The question addressed here is which of 12 crystals that contain nickel reaches a Young's modulus of 110 GPa, allowing a deviation of 2 GPa. Candidates were calculated singly with EAM in LAMMPS 22 Jul 2025. The following table lists the mean nearest-neighbour distance of each candidate, taken from earlier calculations.

```
candidate    structure  mean nearest-neighbour distance (Å)
Ni2Pd             C2/c                                2.553
Al2Ni5Pt        I4/mmm                                2.589
NiCu2Ag            R3m                                2.570
NiCu7             C2/m                                2.546
FeCoNiPt        P4/mmm                                2.484
Fe2Co2NiPd3       P2/m                                2.584
FeNi2Pd         I4/mmm                                2.579
CoNi2Pt           P4mm                                2.495
FeNi4Au2          R-3m                                2.564
Fe2NiCu         P4/mmm                                2.520
Fe3CoNi7Pd        Pmm2                                2.502
Co4Ni3Cu5         Pmm2                                2.496
```

Earlier results for crystals that contain nickel show that those with a larger mean nearest-neighbour distance mostly have a lower Young's modulus. This tendency guides the choice of the next candidate. The value obtained for NiCu7, the starting candidate, is 142 GPa. As the result exceeds the target, the search moves to a larger mean nearest-neighbour distance. The next candidate, Al2Ni5Pt (2.589 Å), yields 110 GPa. The result falls within the tolerance, so this crystal is the one that was looked for, and the search ends after two runs.